Finding a crystal with a given volume per atom among crystals that contain aluminium

Aim of this series: pick out, from 9 crystals that contain aluminium, a crystal with a volume per atom of 21.62 Å³ within 0.60 Å³, calculating one candidate at a time with LDA in Quantum ESPRESSO 7.5. Known beforehand, the mean atomic mass of each candidate is listed below.

```
candidate,mean atomic mass (u)
Al3Ni5 (Cmmm),46.80
BaLaAlO4 (I4mm),52.46
RbZn2Al2 (I4/mmm),54.04
ScAlGaN3 (P3m1),30.61
Cs2Al2Br3F3 (R3m),61.65
Al2GePbI2 (P3m1),97.93
Al2GaAsP2 (P3m1),43.43
AlCo2Mo (P4/mmm),60.20
BaAlGe (P-6m2),78.98
```

For crystals that contain aluminium, earlier results showed mean atomic mass and volume per atom rising together: where the mean atomic mass was higher, the volume per atom was mostly larger as well. The candidates were chosen accordingly.

Started with Al3Ni5, which gave 10.96 Å³. Since the value was too low, the next candidate needed a higher mean atomic mass. BaAlGe, at 78.98 u, was run and gave 26.69 Å³. A linear estimate gave a mean atomic mass of about 68.61 u for the target. Among the remaining crystals, Cs2Al2Br3F3 (61.65 u) came nearest. It gave 24.47 Å³. Result too high. Moved to a lower mean atomic mass with RbZn2Al2 (54.04 u): 21.60 Å³. Its result lay within the tolerance, so this was the crystal looked for. The search ended after four runs.